Volume per atom of FeCo7 (Fmmm) as a function of biaxial strain in the (010) plane

This section determines the biaxial strain in the (010) plane at which FeCo7 (Fmmm) has a volume per atom of 11.061 Å³, within 0.010 Å³, using EAM in LAMMPS. Calculations can only be run at -3, -2, -1 and 0 %.

A first run at −1 % results in 11.133 Å³. Because stretching a crystal usually gives it more volume, a value that is too high calls for a move toward −2 %. The run there gives 11.060 Å³.

With this, the search is complete after two runs. About −1.99 % would give exactly 11.061 Å³, interpolating between the runs.